**Search among crystals of four elements for a target band gap**

This section searches 11 crystals of four elements for a band gap of 1.31 eV, within 0.05 eV. Calculations are done individually with CP2K, using PBE+D3(BJ). All calculations used geometries relaxed beforehand with PBEsol. For all candidates the mean atomic mass is available in advance:

```json
[
  {"candidate": "K2Ge2I3Br3 (Cm)", "mean atomic mass (u)": 84.4},
  {"candidate": "Ga3In3AsP5 (Cm)", "mean atomic mass (u)": 65.3},
  {"candidate": "MgZn3CdS5 (R3m)", "mean atomic mass (u)": 49.3},
  {"candidate": "SrAg4CS (P-6m2)", "mean atomic mass (u)": 80.5},
  {"candidate": "GaInAsP (Pmm2)", "mean atomic mass (u)": 72.6},
  {"candidate": "AlGa2Sb2As (I-4m2)", "mean atomic mass (u)": 80.8},
  {"candidate": "Si4Ge2SnC3 (P3m1)", "mean atomic mass (u)": 41.2},
  {"candidate": "InAgAuSn (Pmm2)", "mean atomic mass (u)": 134.6},
  {"candidate": "Mg2ZnCdO4 (Pmm2)", "mean atomic mass (u)": 36.3},
  {"candidate": "Al2CuAgSe4 (I-4)", "mean atomic mass (u)": 67.7},
  {"candidate": "Ga2InAsP2 (Imm2)", "mean atomic mass (u)": 65.2}
]
```

The selection uses a trend from earlier results for crystals of four elements: where the mean atomic mass is higher, the band gap is mostly smaller.

1. For Al2CuAgSe4, the first candidate, the calculated band gap is 0.95 eV.
2. Too low. Moving to a lower mean atomic mass, the next run is Si4Ge2SnC3 (mean atomic mass 41.2 u), with a result of 0.00 eV.
3. Si4Ge2SnC3 moved the result away from the target. The mean atomic mass is evidently an incomplete guide, and the search continues. Since the value is below the target, Mg2ZnCdO4 is chosen next for its lower mean atomic mass of 36.3 u. It yields 1.29 eV.

The result matches the target, which identifies this crystal as the one sought and ends the search.